# Finding a crystal with a given minimum direct gap among crystals that contain nitrogen

Using VASP with PBEsol0, we calculate the minimum direct gap of 8 crystals that contain nitrogen one at a time, until one reaches 3.3 eV within 0.1 eV. Structural relaxation was done separately, with r2SCAN.

The candidates and their known mean atomic masses are as follows.

| candidate | structure | mean atomic mass (u) |
|---|---|---|
| Sc5GaN6 | P4/mmm | 31.55 |
| Al4Ga3InN8 | Cm | 34.00 |
| ScIn3N4 | P3m1 | 55.68 |
| YScInN3 | Cm | 48.45 |
| ScAl4Ga3N8 | Cm | 29.63 |
| YScGaN3 | Imm2 | 40.93 |
| YScAl4N6 | Cm | 27.15 |
| AlIn4N5 | R3m | 55.63 |

Guiding the search is a trend seen earlier in crystals that contain nitrogen, whose members with a higher mean atomic mass mostly show a smaller minimum direct gap.

The first candidate is YScAl4N6, with a minimum direct gap of 4.6 eV. With the result too high, we turn to Al4Ga3InN8, which has a higher mean atomic mass (34.00 u). Result: 4.0 eV. The linear estimate from the last two results is a mean atomic mass of about 41.99 u. YScGaN3, with 40.93 u, is nearest among those left and gives 3.3 eV. That matches the target of 3.3 eV, and the search among crystals stops here.